# Which strain along [0001] under uniaxial stress gives ZrCdSeC (P3m1) the wanted volume per atom?

Here I looked for the strain along [0001] under uniaxial stress that gives ZrCdSeC (P3m1) a volume per atom of 22.115 Å³, allowing a deviation of 0.030 Å³. All runs used PBE+D2 in Quantum ESPRESSO 7.5. Keep in mind that we can only run the calculations at -2, -1, 0, +1 and +2 %, so the answer has to be one of those settings.

Starting at +1 %, the value is 22.230 Å³. The current result is too high, and stretching a crystal usually gives it more volume. Putting those two together, the next setting to try was -1 %. It gave 21.967 Å³. The last two points, joined by a straight line, hit the target at about +0.1 %. The nearest setting to that is 0 %, which comes out at 22.096 Å³. This is close enough to the target of 22.115 Å³, and the search ends after three runs.